On the choice of strain along [110] under uniaxial stress for a specified density in Ni (fcc)

The question is at which strain along [110] under uniaxial stress the density of Ni (fcc) reaches 9.047 g/cm³, within 0.005 g/cm³. It is answered by calculations with PBE in SIESTA. At settings other than -2.25, -1.5, -0.75 and 0 %, no runs could be done.

Starting at -2.25 %, one obtains 9.080 g/cm³. The current result is too high, and stretching a crystal usually lowers its density. This fixes the side on which the next setting is chosen. At -1.5 % the calculation gives 9.048 g/cm³. The result therefore agrees with the target of 9.047 g/cm³ within the tolerance, and no further run is needed.